Strain along [100] under uniaxial stress as a means to set the density of Ba2ScTaO6 (Pmm2)

At which strain along [100] under uniaxial stress does the density of Ba2ScTaO6 (Pmm2) come to 6.92 g/cm³, within 0.01 g/cm³? This is answered with PBE in GPAW 26.7.0. Values can be obtained at -3, -1.5, 0, +1.5 and +3 %, but not in between.

The first run, at 0 %, gives 6.88 g/cm³.

The next run uses -3 % and gives 6.96 g/cm³. This choice follows from the last result, which was too low, and from the fact that stretching a crystal usually lowers its density.

A straight line through the last two points crosses the target at about -1.5 %. The run at -1.5 %, the nearest setting, gives 6.92 g/cm³.

This result, 6.92 g/cm³ at -1.5 %, meets the target of 6.92 g/cm³. The search needed three runs.

Every run described so far appears in the table below, in the order in which it was done.

```
strain (%)	density (g/cm³)
0	6.88
-3	6.96
-1.5	6.92
```